### Search over biaxial strain in the (001) plane for a target volume per atom of K2AuAs (Cmcm)

The question addressed is at which biaxial strain in the (001) plane the volume per atom of K2AuAs (Cmcm) reaches 28.82 Å³, within 0.06 Å³. This is answered by PBEsol calculations in VASP 6.6.1. Calculations can be carried out only at the following settings: -2, -1, 0, +1 and +2 %.

A first run was made at +2 %, giving 29.49 Å³. It is known that stretching a crystal usually gives it more volume. As the current value is too high, +1 % is chosen for the next run, and a value of 29.13 Å³ is obtained.

A straight line through the last two runs reaches the target at about +0.1 %. The nearest available setting, 0 %, was run next and gave 28.80 Å³. The value is accepted, since it falls within the tolerance of the target. The search ends after three runs.